### Looking through point defects in crystals that contain scandium for a suitable defect formation energy

Using UPET 0.3.1 with PET-OMat-S, the defect formation energy is calculated for one candidate at a time, to find which of 12 point defects in crystals that contain scandium has a value of 3.62 eV, within 0.30 eV.

Earlier calculations give the outward shift of the neighbours for every candidate, as shown in the following table.

<table>
<tr><th>candidate</th><th>crystal structure</th><th>defect</th><th>mean outward shift of neighbours (Å)</th></tr>
<tr><td>Sc2SeO2</td><td>I4/mmm</td><td>Sc vacancy, cell of 44 atoms</td><td>0.153</td></tr>
<tr><td>Sc3In2N5</td><td>R-3m</td><td>N vacancy (next to 6 Sc), cell of 29 atoms</td><td>0.093</td></tr>
<tr><td>Sc4GaN5</td><td>R-3m</td><td>Sc vacancy (site 2 of 2), cell of 39 atoms</td><td>0.111</td></tr>
<tr><td>ScInCS</td><td>P3m1</td><td>In vacancy, cell of 35 atoms</td><td>1.020</td></tr>
<tr><td>ScFeGe</td><td>P-62m</td><td>Ge vacancy (next to 3 Fe and 6 Sc), cell of 26 atoms</td><td>-0.001</td></tr>
<tr><td>ScNbSi4</td><td>I4/mmm</td><td>Nb vacancy, cell of 23 atoms</td><td>-0.026</td></tr>
<tr><td>Sc5GaN6</td><td>C2/m</td><td>Sc vacancy (site 3 of 3), cell of 35 atoms</td><td>0.140</td></tr>
<tr><td>Sc2AlIn2N5</td><td>Imm2</td><td>N vacancy (site 1 of 5), cell of 29 atoms</td><td>-0.022</td></tr>
<tr><td>ScSbTe2Se</td><td>R3m</td><td>Sb-on-Te antisite (next to 3 Sb), −1% biaxial strain in the (0001) plane, cell of 35 atoms</td><td>-0.147</td></tr>
<tr><td>Sc2Pt3Si2</td><td>Pbam</td><td>Pt vacancy (4-fold site), cell of 27 atoms</td><td>-0.102</td></tr>
<tr><td>Sc6GaTe2</td><td>P-62m</td><td>Sc vacancy (12-fold site), cell of 26 atoms</td><td>-0.112</td></tr>
<tr><td>ScAlInAs3</td><td>P3m1</td><td>Al-on-As antisite (next to 3 In and 3 Sc), cell of 24 atoms</td><td>0.095</td></tr>
</table>

Earlier results for point defects in crystals that contain scandium show that those with a larger outward shift of the neighbours mostly also have a higher defect formation energy. This was used to guide the choice of candidates.

For the first candidate, the N vacancy in Sc2AlIn2N5, the calculated defect formation energy is 1.58 eV. The result lies below the target, so the Sc vacancy in Sc2SeO2 is tried next, as its outward shift of the neighbours is larger (0.153 Å). It gives 8.02 eV. A linear estimate points to an outward shift of the neighbours of about 0.033 Å. Among the remaining crystals, the Ge vacancy in ScFeGe is closest (-0.001 Å). For it, 3.12 eV is found. This is too low, so the next candidate has a larger outward shift of the neighbours: the N vacancy in Sc3In2N5, with 0.093 Å. It gives 3.68 eV. With this value inside the tolerance, this crystal is the one that was looked for.